## Transverse speed of sound as the selection criterion among crystals that contain indium

The aim was to find which of 10 crystals that contain indium had a transverse speed of sound of 3.9 km/s, within 0.1 km/s. The transverse speed of sound was calculated for one candidate at a time with PET-MAD-S 1.6+D3(BJ) in UPET 0.3.1. Earlier calculations had already given the volume per atom for every candidate. These values are shown in the table.

| candidate | volume per atom (Å³) |
|---|---|
| Al2Ga2InAs5 (Cm) | 23.506 |
| In5As3P2 (R3m) | 26.914 |
| LiIn3P2Te2 (P-4m2) | 28.448 |
| Al2InF9 (P4/mmm) | 13.902 |
| Ga2In2Sb2AsP (P1) | 27.216 |
| Y2ScInN4 (I-4m2) | 13.254 |
| In7Sb4P3 (R3m) | 30.317 |
| In4TeS3 (Pm) | 25.829 |
| GaInAs2 (P-4m2) | 25.164 |
| AgInTe2 (I-42d) | 33.408 |

Earlier results for crystals that contain indium showed that those with a larger volume per atom mostly had a lower transverse speed of sound. This trend guided the choice of candidates.

The search began with In5As3P2, which gave 2.2 km/s. Since the value fell short of the target, Al2InF9 was chosen for its smaller volume per atom of 13.902 Å³. Its result was 4.0 km/s. It matched 3.9 km/s within the tolerance, which identified it as the crystal looked for. The search took two runs.